## Biaxial strain in the (100) plane as a route to a target mean nearest-neighbour distance in TiCrMo2B4 (Amm2)

This search looks for the biaxial strain in the (100) plane at which the mean nearest-neighbour distance of TiCrMo2B4 (Amm2) equals 2.0456 Å, to within 0.0004 Å. All runs are done with PBE in the unnamed plane-wave code. A run can be set up at -2, -1, 0, +1 and +2 %, but not at any other setting.

Starting at 0 %, the calculation gives 2.0469 Å. So far the result is too high. It is known that stretching a crystal usually moves its atoms apart. This points to −2 % as the next setting, which gives 2.0411 Å.

The target lies between the results at −2 % and 0 %, so the next run is at −1 %, between them. It gives 2.0447 Å. The target of 2.0456 Å lies between the results for −1 % and 0 %, which are neighbouring settings. Neither result is within the tolerance. The closer one is −1 %, with 2.0447 Å. A straight line between the two results reaches the target at about −0.6 %.